We seek the biaxial strain in the (0001) plane at which LiInTe2 (P3m1) attains a mean nearest-neighbour distance of 2.740 Å, within 0.001 Å, using PET-MAD-S 1.6 calculations in UPET. Calculations are, however, available only at 0, +0.75, +1.5 and +2.25 %, so the answer must be drawn from these settings alone.

We begin at 0 %, which gives 2.730 Å. Because stretching a crystal usually moves its atoms apart, a value that is too low indicates which side of the range to explore. The next run, at +1.5 %, yields 2.750 Å. Drawing a straight line through the two most recent results, one expects the target at roughly +0.75 %. At +0.75 %, the nearest available setting, the value is 2.740 Å. The result lies within the tolerance, so no further runs are needed.